Among 11 crystals that contain antimony, the aim is one with an effective hole mass of 1.28 mₑ, give or take 0.05 mₑ. The effective hole mass is calculated with r2SCAN in VASP 6.6.1 for one candidate after another. The table below lists the band gap of each candidate, taken from earlier calculations.

| candidate | structure | band gap (eV) |
|---|---|---|
| AlInSbP | P3m1 | 0.4 |
| AlGaInSb3 | Pm | 0.6 |
| CuAgSb2S4 | Pmn2_1 | 1.0 |
| NaSbN2 | R-3m | 2.2 |
| AlIn2Sb3 | Imm2 | 0.6 |
| Al6SbAs4P | C222 | 1.5 |
| AlGa3In2Sb2As4 | C2 | 0.3 |
| Ca6SbAsN2 | Fm-3m | 0.9 |
| AlSbAs2 | Pmn2_1 | 0.9 |
| Al3Sb2As | P3m1 | 0.8 |
| BSb | zinc blende | 0.9 |

Guided by earlier results for crystals that contain antimony, the search relies on the finding that those with a larger band gap mostly show a larger effective hole mass.

The first candidate is AlIn2Sb3, and its effective hole mass comes out as 0.10 mₑ. To bring the value up, a crystal with a larger band gap is chosen: NaSbN2, at 2.2 eV. It gives 1.79 mₑ. Joining the last two results with a straight line points to a band gap of roughly 1.7 eV. That makes Al6SbAs4P, with 1.5 eV, the next choice. It returns 0.29 mₑ. In the end, no crystal turned up. Between 1.5 eV and 2.2 eV is where the band gap of the sought crystal ought to fall, according to both the rule behind the search and the values obtained so far, but every candidate not yet tried lies outside that band. The best near miss was NaSbN2, at 1.79 mₑ.